## Searching among zinc-doped crystals for a given maximum gap near the Fermi level

Which of 9 zinc-doped crystals has a maximum gap near the Fermi level of 2.9 eV, within 0.2 eV? To find out, the maximum gap near the Fermi level is calculated with r2SCAN in the unnamed plane-wave code for one candidate at a time. The table that follows lists the change in volume per atom of each candidate, taken from earlier calculations.

```
candidate,crystal structure,defect,change in volume (%)
Y3In2N5,R-3m,"Zn-doped, cell of 30 atoms",-0.847
AlGaInP3,P3m1,"Zn-doped, cell of 24 atoms",-0.564
PbTe,rock salt,"Zn-doped, cell of 32 atoms",0.598
Mg2AlAgTe4,I-42m,"Zn-doped, cell of 40 atoms",-0.180
GeO2,P3_121,"Zn-doped, cell of 27 atoms",1.125
HfSiO4,I4_1/amd,"Zn-doped, cell of 48 atoms",1.517
LiNb3O8,Cmcm,"Zn-doped, cell of 48 atoms",0.135
Ga3InN4,P6_3mc,"Zn-doped, cell of 32 atoms",0.283
SiO2,I-42d,"Zn-doped, cell of 24 atoms",1.763
```

Earlier results for zinc-doped crystals show that those with a larger change in volume per atom mostly have a larger maximum gap near the Fermi level. This trend guides the choice of candidates.

For Zn-doped HfSiO4, the first candidate, the calculation gives 5.6 eV.

Being too high, the value points to a smaller change in volume per atom. Accordingly, Zn-doped LiNb3O8 (0.135 %) is calculated next, giving 3.0 eV.

Since this falls within the tolerance, the search is complete and this crystal is the answer.